# Search over share of Si replaced by Ge for a target band gap of Si2As2O (Cmc2_1)

We search for the share of Si replaced by Ge that brings the band gap of Si2As2O (Cmc2_1) to 1.068 eV ± 0.010 eV, using mBJ in VASP 6.6.1. The crystal structures had been relaxed with PBEsol before these calculations. Only 0, 25, 50, 75 and 100 % can be used as settings for the runs.

The search begins at 0 %, with a result of 1.650 eV.

Too high a value from the first run, made at the outermost setting, leaves one side to search. Running 50 % next yields 1.220 eV.

By a linear estimate, the target lies at about 68 %. The next run uses 75 %, the nearest available, and gives 1.063 eV.

This meets the target within the tolerance, which ends the search.